**Searching among crystals that contain molybdenum for a target effective electron mass**

Which of 11 crystals that contain molybdenum has an effective electron mass of 2.1 mₑ, to within 0.1 mₑ? We calculate the effective electron mass with r2SCAN in VASP, one candidate at a time. We take the structures as relaxed with PBEsol, a separate method from the one behind the tabulated values. From earlier calculations, the candidates have these values of band gap:

```
candidate             band gap (eV)
SrMoO4 (I4_1/a)                 4.1
BaSrWMoO8 (I-4)                 4.4
WMoPb2O8 (I-4)                  3.0
CrMoO6 (Amm2)                   1.7
BaMo2Se2O11 (Cmc2_1)            2.8
MoPbO4 (I4_1/a)                 2.8
MoTe2O9 (Cmmm)                  0.8
WMoO6 (P42_12)                  0.7
CaMo2PbO8 (I-4)                 2.9
NaLaMoO5 (P4/nmm)               3.3
Ba2ZnMoO6 (Fm-3m)               2.5
```

Earlier results for crystals that contain molybdenum show that those with a larger band gap mostly have a larger effective electron mass. This guides the choice of the next candidate.

The first candidate is MoPbO4, with an effective electron mass of 1.0 mₑ. That is too low, so next we take a crystal with a larger band gap: NaLaMoO5, whose band gap is 3.3 eV. It gives 7.8 mₑ. From a straight line through the last two results, the target should lie at a band gap of about 2.9 eV. Among the remaining crystals, CaMo2PbO8 is closest with 2.9 eV. Its result is 2.1 mₑ. So this crystal is the answer, matching 2.1 mₑ closely enough.